For W3MoSe6S2 (P3m1), the strain along [1-100] under uniaxial stress giving a minimum direct gap of 1.03 eV within 0.01 eV is searched for, using PBE+D3(BJ) as implemented in VASP 6.6.1. The settings considered here are restricted to -3, -2, -1 and 0 %.

The first run, at -3 %, yields 1.17 eV. Since the result at the outermost setting already exceeded the target, only settings on one side were left. The calculation was then repeated with -1 %, which gave 1.08 eV.

From a straight line through the two most recent results, the target is expected at about +0.1 %. The run is made at 0 %, the nearest available setting, and gives 1.03 eV. This lies within the tolerance, and the search was concluded after three runs.

A complete list of the runs, arranged chronologically, is given in the following table.

| strain (%) | minimum direct gap (eV) |
|---|---|
| -3 | 1.17 |
| -1 | 1.08 |
| 0 | 1.03 |